I want to find the share of Ga replaced by Al at which Zn3Ga2O6 (R3m) has a density of 5.00 g/cm³, within 0.04 g/cm³. For this I use SevenNet-l3i5 in SevenNet. For this question I work with the settings 0, 25, 50, 75 and 100 % only, because those are the ones at which a run can be done.

Starting at 50 %, I find 5.23 g/cm³.
The value is too high. With only one run I cannot yet tell in which direction to move, so I make a second run at 75 %, which gives 5.01 g/cm³.
That meets the target 5.00 g/cm³ within the tolerance, and I stop.